The question is which of 15 crystals that contain antimony has an elastic constant C33 of 122.1 GPa, within 4.0 GPa. I calculated the elastic constant C33 one candidate at a time with r2SCAN in VASP 6.6.1.

I collected the volume per atom of the candidates from earlier calculations in this table:

| candidate | volume per atom (Å³) |
|---|---|
| Al2InSb3 (P3m1) | 31.3 |
| Ga3SbAsP (P3m1) | 23.8 |
| In4Sb3As (P-4m2) | 33.5 |
| In4GeSb2Te (I-42m) | 34.0 |
| AlHgSbSe (R3m) | 29.4 |
| AlInSbAs (P3m1) | 28.8 |
| In3SbAs2 (P3m1) | 30.7 |
| Ga3SbAs2 (P3m1) | 24.8 |
| Al3SbAs2 (P3m1) | 25.0 |
| KHgSb (P6_3/mmc) | 34.7 |
| In3SbP2 (P3m1) | 28.7 |
| Al4Bi2SbP (P3m1) | 28.5 |
| Ga4SbP3 (P6_3mc) | 22.2 |
| Al4SbAs2P (P3m1) | 23.8 |
| SrCd2Sb2 (P-3m1) | 30.9 |

Among crystals that contain antimony, a larger volume per atom has mostly gone with a lower elastic constant C33 in earlier results. I relied on that when picking candidates. First I calculated Ga4SbP3 and got 178.0 GPa. This is too high, so a crystal with a larger volume per atom is next: Al4Bi2SbP, with 28.5 Å³. It gives 119.0 GPa. So this is the crystal I was looking for.